### Which biaxial strain in the (0001) plane gives Hf2TiC3 (P-3m1) the desired in-plane stress

For Hf2TiC3 (P-3m1), we search for the biaxial strain in the (0001) plane that gives an in-plane stress of -8.8 GPa within 0.8 GPa. The runs use PBE in VASP 6.6.1. Calculations are available only at -1.5, -0.75, +0.75 and +1.5 %.

The first run, at -0.75 %, gives -4.0 GPa.

So far the value is too high. The next setting is -1.5 %, chosen because more stretching needs more tensile stress. It gives -8.3 GPa. This value is close enough to -8.8 GPa. The search is complete after two runs.